This search determines the thickness of a film with (11-20) faces that brings the ionisation energy of GaAs (wurtzite) to 5.018 eV, within 0.020 eV. Calculations use PBEsol and are performed in VASP. Runs are available only at the following settings: 6, 8, 10 and 12 Å.

The first run is made at 8 Å and gives 5.199 eV.

The value is too high, and the direction of change is not yet known. A second run at 10 Å gives 5.107 eV.

Direction correct, step insufficient. Next run at 12 Å: 5.028 eV.

This is within the tolerance, and the search ends.